Here the search runs over 11 crystals of four elements. The aim is a minimum direct gap of 0.82 eV, within 0.08 eV, and each candidate is calculated separately with PBEsol in VASP. Previous calculations provide the volume per atom for all candidates. They are shown in the table that follows.

| candidate | structure | volume per atom (Å³) |
|---|---|---|
| Zn2SiSnSb4 | I-4 | 29.07 |
| Ca2HfPbO6 | I4/m | 13.33 |
| Sc2AlInSe6 | R3 | 23.28 |
| Na2CdSnTe4 | I-42m | 29.90 |
| SrSn2PbO6 | I-42m | 13.37 |
| BeCd2Te2Se | P3m1 | 28.26 |
| Sr2TiPbO6 | Fm-3m | 13.36 |
| AlGa2BAs4 | Pm | 20.26 |
| Ga2In3AsP4 | R3m | 23.78 |
| LuScC3N6 | Cm | 11.30 |
| La2Sc2N3F3 | Pm | 14.83 |

Earlier results for crystals of four elements show that those with a larger volume per atom mostly have a smaller minimum direct gap. This guides the choice of the next candidate.

First we calculate Na2CdSnTe4, which gives 0.35 eV. The value falls short, so we pick BeCd2Te2Se, whose volume per atom is smaller at 28.26 Å³. It yields 0.52 eV. Joining the last two results by a straight line, we expect the target at a volume per atom of about 25.37 Å³. Among those left, Ga2In3AsP4 (23.78 Å³) is nearest and gives 0.44 eV. Contrary to the rule of thumb, Ga2In3AsP4 lies further from the target. Evidently the volume per atom is not the whole story, and we continue. Since the value is too low, the next candidate is Sc2AlInSe6, with a smaller volume per atom of 23.28 Å³. Its result is 0.83 eV. The result meets the target of 0.82 eV within the tolerance, and this crystal is the one sought.